The task is to find the pressure at which BaSrZrTiO6 (Pmmm) has a lattice parameter b of 5.7707 Å. A deviation of 0.0050 Å is allowed. Each run is a calculation with PET-OMat-S, done in UPET 0.3.1. Calculations are available only at 0, 2, 4, 6 and 8 GPa.

We start at 4 GPa. The result is 5.7327 Å. We have a value that is too low. It is known that pressure usually shortens the lattice parameters. This points to 0 GPa as the next setting. That run gives 5.7795 Å. The target falls between the values at 0 GPa and 4 GPa. The next setting, 2 GPa, lies between them. It gives 5.7555 Å. The answer is that no available setting works. The target 5.7707 Å lies between the results of the neighbours 0 GPa and 2 GPa, and both are outside the tolerance. The closest is 0 GPa, giving 5.7795 Å. A straight line through the two results reaches the target near 0.7 GPa.